Picking out a crystal with the right density from crystals of three elements

The task is to pick, from 14 crystals of three elements, a crystal whose density is 5.7 g/cm³, give or take 0.2 g/cm³. Each candidate is calculated in turn with PBE, using the unnamed code.

We already know the mean atomic mass of every candidate. It is shown in the table below.

| candidate | mean atomic mass (u) |
|---|---|
| Nb2CN (R-3m) | 53.0 |
| ZrSi4C5 (R3m) | 26.4 |
| ScTaO4 (P-4m2) | 48.3 |
| SrZrO3 (cubic perovskite) | 45.4 |
| Al3InO6 (R-3) | 29.2 |
| LaGaO3 (I4/mcm) | 51.3 |
| K2PtF6 (P-3m1) | 43.0 |
| HfNbAl6 (C2/m) | 54.2 |
| TaPbS2 (P6_3/mmc) | 113.1 |
| ZrWO5 (C2) | 50.7 |
| Nb3Mo2N5 (R-3m) | 54.1 |
| ZrSiO4 (I4_1/amd) | 30.6 |
| CaCd2Sb2 (P-3m1) | 101.7 |
| GaIn4Sb5 (I-4m2) | 113.8 |

Earlier calculations on crystals of three elements show a trend that guides our choice: crystals of this kind with a higher mean atomic mass mostly have a higher density. We start with Al3InO6, whose density comes out as 4.9 g/cm³. Too low, so next comes SrZrO3 with a higher mean atomic mass of 45.4 u, giving 5.2 g/cm³. Since the value is too low, a crystal with a higher mean atomic mass is chosen next. This is HfNbAl6, with 54.2 u, and it gives 5.4 g/cm³. Too low. So the next pick has a higher mean atomic mass. CaCd2Sb2, with 101.7 u, gives 5.7 g/cm³. This lies close enough to 5.7 g/cm³, so the search ends with this crystal after four runs.